Biaxial strain in the (110) plane and the minimum direct gap of HfSi2SnO8 (I-4m2)

The task is to find the biaxial strain in the (110) plane that brings the minimum direct gap of HfSi2SnO8 (I-4m2) to 3.071 eV. A deviation of up to 0.020 eV is accepted. We use PBEsol in VASP 6.6.1. Only the settings -2, -1, 0, +1 and +2 % are available for runs.

We start at 0 %. The result is 2.871 eV. The value is too low. A single run gives no direction, so we try -1 %. The result is 2.975 eV. The last two runs define a straight line. It meets the target near -1.9 %. The nearest setting we can use is -2 %, which gives 3.063 eV. This is within the tolerance, and the search ends.